Which of 16 crystals that contain niobium has a formation energy of -0.696 eV/atom, within 0.100 eV/atom? To answer this, LDA calculations in VASP 6.6.1 were run for one candidate at a time. Earlier calculations had already given the volume per atom for every candidate. These values are shown in the table.

| candidate | structure | volume per atom (Å³) |
|---|---|---|
| SrNbSO2 | P4/mmm | 15.6 |
| Ti2NbAl10W3 | P4mm | 14.9 |
| TiNbGe2 | Amm2 | 16.0 |
| TaNbP2 | P3m1 | 18.5 |
| TiNbSi4 | F222 | 13.9 |
| ZrNbPb2O6 | P4/mmm | 13.4 |
| Nb3Ga3N8 | P-6 | 14.1 |
| Ba2TiNbO6 | Fm-3m | 12.8 |
| ScNbCo2Sn2 | R3m | 17.4 |
| HfNbGe2O8 | I-4m2 | 11.4 |
| CaTaNb2O6 | Amm2 | 12.1 |
| Zr2Nb3N5 | R-3m | 10.8 |
| NbAl6W | P4/mmm | 15.0 |
| TaNbW2S8 | P-6m2 | 17.8 |
| NbSnPb2O6 | P4/mmm | 13.2 |
| La2ScNb | Pmm2 | 24.5 |

For crystals that contain niobium, earlier results indicated that the formation energy was mostly higher when the volume per atom was larger. Candidates were picked on that basis.

First, NbSnPb2O6 was calculated. Its formation energy came out as -2.021 eV/atom.

Below target, so the search moved to a larger volume per atom: ScNbCo2Sn2 (17.4 Å³) gave -0.432 eV/atom.

A straight line through the last two results put the target at a volume per atom of about 16.7 Å³. Of the remaining candidates, TiNbGe2 came nearest (16.0 Å³) and gave -0.407 eV/atom.

TiNbGe2 did not follow the rule of thumb: its result moved away from the target. Factors besides the volume per atom played a part, and further candidates were calculated. Since the value exceeded the target, NbAl6W was chosen for its smaller volume per atom of 15.0 Å³. Its result was -0.285 eV/atom.

Against expectation, NbAl6W moved the result away from the target, showing that the volume per atom did not account for everything. The search continued. Since the value exceeded the target, TiNbSi4 was chosen for its smaller volume per atom of 13.9 Å³. Its result was -0.655 eV/atom.

TiNbSi4 met the target with -0.655 eV/atom, after five runs.